# Dependence of the mean nearest-neighbour distance of GaInSe2 (I4/mcm) on share of Se replaced by Te, with a search for a set value

This section determines the share of Se replaced by Te at which the mean nearest-neighbour distance of GaInSe2 (I4/mcm) reaches 2.733 Å, within 0.010 Å. The answer is obtained from PBEsol calculations in the unnamed plane-wave code. The available runs are restricted to the settings 0, 25, 50, 75 and 100 %.

Starting at 100 %, the calculation returns 2.826 Å.
Because the initial run was made at the extreme setting and its value was too high, the search could continue in one direction only. At 50 % the value is 2.689 Å.
From the last two runs, a linear estimate puts the target at approximately 66 %. The next run is therefore at 75 %, the nearest setting available, and gives 2.732 Å.
The value is within the tolerance of the target, so the search stops here, after three runs in total.